Screening crystals that contain barium by maximum zone-centre phonon frequency without LO shift

We searched 11 crystals that contain barium for a maximum zone-centre phonon frequency without LO shift of 207.1 cm⁻¹ within 30.0 cm⁻¹, running PBEsol in the unnamed plane-wave code on one candidate at a time.

Each candidate's bulk modulus, taken from earlier calculations, is given in the table.

| candidate | bulk modulus (GPa) |
|---|---|
| BaInBO3F2 (P-62c) | 68 |
| Ba4SrO5 (I4/m) | 79 |
| Ba2RuSnO6 (Fm-3m) | 156 |
| Ba2Ag2SbP (P-6m2) | 51 |
| BaCuTe2 (P4/nmm) | 41 |
| BaW2S6 (C2/m) | 49 |
| Ba2AlRuO6 (Fm-3m) | 172 |
| Ba4PbO5 (I4/m) | 81 |
| BaSrHfTiO6 (P4/nmm) | 174 |
| Ba2TiPbO6 (Amm2) | 111 |
| Ba3TiSn2O9 (P-3m1) | 161 |

Earlier results for crystals that contain barium showed that those with a higher bulk modulus mostly had a higher maximum zone-centre phonon frequency without LO shift, and this guided the choice. The maximum zone-centre phonon frequency without LO shift of Ba4SrO5, the first candidate, was 301.4 cm⁻¹. To bring the value down, we picked Ba2Ag2SbP, with a lower bulk modulus of 51 GPa, and obtained 182.1 cm⁻¹. That matched the target of 207.1 cm⁻¹, so the search stopped after two runs.